There are 9 crystals of space group Pm-3m to choose from, and the one wanted has a longitudinal speed of sound of 5.9 km/s, to within 0.2 km/s. Its longitudinal speed of sound is found by calculations with LDA in CP2K 2026.2, done for one candidate after another.

The following table gives the mean atomic mass of all candidates, which is known beforehand.

```
candidate  mean atomic mass (u)
Ge                           73
Ca3AsBr3                     62
Ti4CN3                       31
Sc4CN3                       29
CdSn3S4                      75
SnPb3S4                     109
Zr4CN3                       52
Ca3AsCl3                     43
Ca3AsI3                      82
```

Among crystals of space group Pm-3m, the longitudinal speed of sound has mostly been found to decrease as the mean atomic mass becomes higher in earlier results, so this helped decide which candidate to try next.

For the first candidate, Sc4CN3, the calculated longitudinal speed of sound is 9.6 km/s. The result lies above the target, so Ge is tried next, as its mean atomic mass is higher (73 u). It gives 4.3 km/s. A straight line through the two latest results points to a mean atomic mass near 60 u. The remaining candidate closest to this is Ca3AsBr3 (62 u). The calculation yields 4.6 km/s. This is too low, so the next candidate has a lower mean atomic mass: Zr4CN3, with 52 u. It gives 8.4 km/s. At this point the search has to end. The results so far, read together with the rule we followed, point to a mean atomic mass somewhere between 52 u and 62 u, but there is no candidate left to try in that interval. Of the four runs, the one for Ca3AsBr3 came nearest, giving 4.6 km/s.